We sought which of 15 crystals of space group R3 has a maximum zone-centre phonon frequency without LO shift of 363 cm⁻¹, within 30 cm⁻¹, calculating the maximum zone-centre phonon frequency without LO shift one candidate at a time with PET-OMat-S in UPET.

The mean nearest-neighbour distance of each candidate is known from earlier calculations and is listed in the following table.

<table>
<tr><th>candidate</th><th>mean nearest-neighbour distance (Å)</th></tr>
<tr><td>Ru4SiPb3</td><td>2.53</td></tr>
<tr><td>Mn3CrGe4</td><td>2.44</td></tr>
<tr><td>PtIr3Sn4</td><td>2.73</td></tr>
<tr><td>Ga3In3WO12</td><td>1.98</td></tr>
<tr><td>Fe3RuC4</td><td>1.92</td></tr>
<tr><td>FeRe3Si4</td><td>2.38</td></tr>
<tr><td>WGe3Pb3O12</td><td>1.88</td></tr>
<tr><td>Ti2MnPbO6</td><td>1.97</td></tr>
<tr><td>NbCr2AlS6</td><td>2.39</td></tr>
<tr><td>SrFeSnAsO6</td><td>2.01</td></tr>
<tr><td>Al5Cu5Ru2</td><td>2.53</td></tr>
<tr><td>InAu4Bi</td><td>2.91</td></tr>
<tr><td>Co3NiSn4</td><td>2.61</td></tr>
<tr><td>Sc2AlFeO6</td><td>1.97</td></tr>
<tr><td>Li2TaNbS6</td><td>2.40</td></tr>
</table>

Earlier results for crystals of space group R3 show that those with a larger mean nearest-neighbour distance mostly have a lower maximum zone-centre phonon frequency without LO shift. This guides the choice among the candidates.

We began with Ti2MnPbO6, whose maximum zone-centre phonon frequency without LO shift comes out as 760 cm⁻¹. Being too high, this led us to a candidate with a larger mean nearest-neighbour distance, namely Ru4SiPb3 (2.53 Å), for which the calculation gives 369 cm⁻¹. As this value agrees with 363 cm⁻¹ within the tolerance, this is the crystal sought, and the search ends here.